The task is to find the pressure that brings the lattice parameter c of Na3Sb (Pmm2) to 5.761 Å within 0.020 Å. I use LDA in CP2K 2026.2 for each run. Runs are only possible at 0, 1, 2 and 4 GPa.

I start at 1 GPa, which gives 5.839 Å.

So far the value is too high. From physics, pressure usually shortens the lattice parameters. I therefore continue with 4 GPa, and the result is 5.565 Å.

A straight line through the last two runs reaches the target at about 1.9 GPa. The nearest available setting is 2 GPa, which gives 5.750 Å.

That is close enough to the target of 5.761 Å, and I stop.